Using r2SCAN in VASP 6.6.1, we calculate the minimum direct gap of 10 films with (101) faces in sequence until one reaches 1.47 eV within 0.10 eV.

The candidates and their mean nearest-neighbour distance, as obtained in earlier calculations, are:

\begin{tabular}{lrrr}
\hline
candidate & crystal structure & film & mean nearest-neighbour distance (Å) \\
\hline
TeO2(101) & P4\_12\_12 & 8.1 Å & 1.884 \\
InTlTe2(101) & I4/mcm & 10.9 Å & 2.911 \\
GeO2(101) & rutile & 4.8 Å & 1.738 \\
ZnIn2Se4(101) & I-42m & 10.2 Å & 2.476 \\
Hf2N2O(101) & I4/mmm & 3.7 Å & 1.977 \\
ZnGa2S4(101) & I-42m & 4.7 Å & 2.183 \\
NaReO4(101) & I4\_1/a & 9.8 Å & 1.849 \\
ZrGeO4(101) & I4\_1/a & 8.8 Å & 1.819 \\
CaWO4(101) & I4\_1/a & 4.7 Å & 1.862 \\
Na4SeS(101) & P4/mmm & 7.7 Å & 2.817 \\
\hline
\end{tabular}

Among films with (101) faces, previous calculations indicate that those with a larger mean nearest-neighbour distance tend to have a smaller minimum direct gap. The search uses this trend.

The first candidate is ZnGa2S4(101), with a minimum direct gap of 2.62 eV.

Too high: the next candidate needs a larger mean nearest-neighbour distance. Na4SeS(101), at 2.817 Å, yields 2.80 eV.

The rule of thumb fails for Na4SeS(101), whose result moved away from the target. The mean nearest-neighbour distance alone does not decide the outcome. To lower the result, the search moves to a larger mean nearest-neighbour distance with InTlTe2(101) (2.911 Å), which gives 1.40 eV.

The search concludes with this crystal, which matches the target.